### Search over pressure for the lattice parameter c of CuBiSeO (P4/nmm)

The aim was a lattice parameter c of 8.19 Å for CuBiSeO (P4/nmm), with a tolerance of 0.03 Å, reached by varying the pressure. All runs were done in UPET at the PET-OMat-S+D3(BJ) level. Runs were available for 0, 4, 8 and 16 GPa, and only for these.

The search began at 0 GPa, which gave 8.89 Å. It is known that pressure usually shortens the lattice parameters. With the value too high, 8 GPa was chosen next and gave 8.48 Å. A linear estimate from the last two runs put the target at about 13.7 GPa. The run was made at 16 GPa, the closest setting available, and gave 8.20 Å. The search ended here, since the result was within the tolerance.